Tuning of the lattice parameter b of CS2 (Cmce) by pressure

The pressure at which the lattice parameter b of CS2 (Cmce) reaches 5.25 Å within 0.03 Å is sought. It is determined by HSE06+D3 calculations with VASP. Calculations can be carried out only at 0, 1.5, 3 and 6 GPa.

A first run is made at 0 GPa, giving 5.60 Å. It is known that pressure usually shortens the lattice parameters. With the current value too high, 1.5 GPa was therefore chosen next, and 5.24 Å was obtained. The target is met at 1.5 GPa with 5.24 Å. In all, two runs were made.